# Finding the biaxial strain in the (100) plane that gave FeB4 (Pnnm) a set mean nearest-neighbour distance

Calculations with LDA in Quantum ESPRESSO were used to find the biaxial strain in the (100) plane that brought the mean nearest-neighbour distance of FeB4 (Pnnm) to 1.7260 Å, within 0.0009 Å. Only the settings -2.4, -1.6, -0.8 and 0 % were available for runs.

Run 1 was made at 0 % and gave 1.7449 Å. So far the result was too high. It is known that stretching a crystal usually moves its atoms apart. On that basis -0.8 % was chosen next. It gave 1.7386 Å.

A linear estimate placed the target at about -2.40 %. The run was made at -2.4 % instead, as the nearest possible setting, and gave 1.7264 Å. Target reached at -2.4 % with 1.7264 Å, after three runs.